Among 11 crystals of space group P6_3/mmc, a crystal with a density of 4.659 g/cm³, within 0.100 g/cm³, was sought by calculating the density of one candidate after another with PET-MAD-S 1.6 in UPET. The candidates are listed below together with their known mean atomic masses.

```
candidate  mean atomic mass (u)
Ta3C2                       113
NaAuAs                       98
Ti3SiC2                      33
LiAuS                        79
Ti2InC                       56
Nb3C2                        61
Ti3Sn                        66
MgMoN2                       37
CuScO2                       35
LiAuTe                      111
LiAuSe                       94
```

Among crystals of space group P6_3/mmc, a higher mean atomic mass has in earlier results mostly gone with a higher density, which served as a guide in choosing the next candidate.

A calculation for Ti2InC, the first candidate, yields 6.156 g/cm³. As the value is above the target, MgMoN2 is chosen next for its lower mean atomic mass of 37 u, and it gives 6.397 g/cm³. The result for MgMoN2 moved away from the target, contrary to the rule of thumb, which shows that the mean atomic mass is not the only factor. Since the value exceeds the target, the next candidate is Ti3SiC2, whose mean atomic mass is lower at 33 u. Its result is 4.484 g/cm³. The result lies below the target, and the search moves to a higher mean atomic mass. For CuScO2 (35 u) the calculation yields 4.591 g/cm³. Its result meets the target of 4.659 g/cm³ within the tolerance, which identifies it as the crystal sought.